The question for Cu4Ag3Pt (Pmm2) is this: at which biaxial strain in the (010) plane does its volume per atom come to 14.736 Å³, within 0.010 Å³? Calculations with SevenNet-0 in SevenNet will tell us. In answering this, we are restricted to the settings at which a run can be made, namely -0.75, 0, +0.75 and +1.5 %.

The first run, at 0 %, gives 14.667 Å³.

To correct a value that is too low, we use the fact that stretching a crystal usually gives it more volume. It points to +1.5 % as the next setting, for which we find 14.795 Å³.

By a linear estimate from the last two runs, the target should lie at about +0.81 %. The run at +0.75 %, the nearest setting available, gives 14.733 Å³.

This meets the target of 14.736 Å³ within the tolerance, which brings the search to an end.